# Matching a wanted formation energy across crystals that contain aluminium

Using CP2K 2026.2 with LDA, the workflow calculates the formation energy of 9 crystals that contain aluminium one by one until it finds a value of -2.59 eV/atom, within 0.04 eV/atom.

For each candidate, the volume per atom is known from previous calculations. The values are as follows.

```
candidate	structure	volume per atom (Å³)
Al3Ga2InP6	P31m	20.6
Y2AlInN4	P-4m2	14.3
Al3Ni2Ag	P2/m	12.8
Al2Ga2GeSb2Te	C2	26.9
AlGa5As6	Pm	22.2
Al4PN3	P-43m	12.3
Al2Ge2O7	C2/c	11.1
Al2In2SbAs3	R3m	26.3
AlIn2AsN2	P3m1	16.7
```

Among crystals that contain aluminium, earlier results show that those with a larger volume per atom mostly have a higher formation energy. This guides the choice of the next candidate.

The first calculation, for Al3Ni2Ag, yields -0.39 eV/atom. Since the result lies above the target, a crystal with a smaller volume per atom is taken next: Al2Ge2O7, at 11.1 Å³, which gives -2.57 eV/atom. Since the result lies within the tolerance around the target of -2.59 eV/atom, this crystal is the one sought, and the search is complete.